## Which pressure brings the lattice parameter b of Y2PF3 (Cmmm) to a set value?

The task is to find the pressure at which Y2PF3 (Cmmm) has a lattice parameter b of 8.590 Å, within 0.008 Å. Calculations with PBEsol in SIESTA provide the answer. Only the settings 0, 2, 4 and 6 GPa are available for runs.

A first calculation at 6 GPa gives 8.436 Å. So far the result is too low. We know that pressure usually shortens the lattice parameters. This tells us which side to search, and the next run uses 4 GPa, which gives 8.482 Å. From a linear estimate, the target lies at about -0.7 GPa. You run the nearest setting, 0 GPa, which gives 8.589 Å. This lies within the tolerance, so the search stops.